Finding the strain along [110] under uniaxial stress at which CuCl (zinc blende) reaches a chosen volume per atom

This part asks at which strain along [110] under uniaxial stress the volume per atom of CuCl (zinc blende) comes to 21.033 Å³, with a tolerance of 0.007 Å³. To answer this, calculations were run with GFN1-xTB in tblite. It should be kept in mind that runs are possible only at 0, +1.5, +3 and +4.5 %.

At 0 %, the first calculation gives 20.886 Å³. The current result is too low. From physics it is known that stretching a crystal usually gives it more volume. Following this, the next run used +1.5 % and gave 20.944 Å³.

The last two results suggest, using a straight line, that the target lies at about +3.8 %. The run at +4.5 %, the nearest available setting, gives 21.034 Å³. This meets the target of 21.033 Å³ within the tolerance, and the search ends.